## A wanted ionisation energy among films with (110) faces

Which of 15 films with (110) faces has an ionisation energy of 5.17 eV, within 0.10 eV? The ionisation energy is calculated with PBE in GPAW, one candidate at a time. From previous calculations, the mean nearest-neighbour distances of the candidates are:

| candidate | crystal structure | film | mean nearest-neighbour distance (Å) |
|---|---|---|---|
| PbSe(110) | rock salt | 19.8 Å | 2.9843 |
| GaCuSe2(110) | I-42d | 8.0 Å | 2.3938 |
| HgTe(110) | zinc blende | 4.7 Å | 2.7891 |
| GeSe2(110) | I-42d | 6.4 Å | 2.3179 |
| CsKSnCl6(110) | F-43m | 7.4 Å | 2.6810 |
| YPbPS(110) | P4/mmm | 5.8 Å | 2.7448 |
| BeSe(110) | zinc blende | 14.6 Å | 2.2154 |
| GaAs(110) | zinc blende | 14.2 Å | 2.4847 |
| PtF4(110) | Fdd2 | 6.8 Å | 1.9192 |
| ZnGeP2(110) | I-42d | 7.8 Å | 2.3246 |
| AlP(110) | zinc blende | 11.7 Å | 2.3591 |
| BeS(110) | zinc blende | 10.3 Å | 2.0712 |
| SiS2(110) | I-42d | 6.0 Å | 2.0612 |
| GaCuTe2(110) | I-42d | 8.6 Å | 2.5722 |
| KCl(110) | rock salt | 11.3 Å | 3.1098 |

For films with (110) faces, earlier results suggest that mean nearest-neighbour distance and ionisation energy move in opposite directions: a larger mean nearest-neighbour distance usually means a lower ionisation energy. This is how the candidates are chosen. First calculated: PtF4(110), giving 8.34 eV. The result is too high. We move to a crystal with a larger mean nearest-neighbour distance, YPbPS(110) (2.7448 Å), which gives 3.20 eV. A linear estimate through the last two points gives a mean nearest-neighbour distance of about 2.4284 Å. The remaining crystal closest to that is GaCuSe2(110), at 2.3938 Å. It comes out at 5.15 eV. That matches the target 5.17 eV within the tolerance, and the search ends after three runs.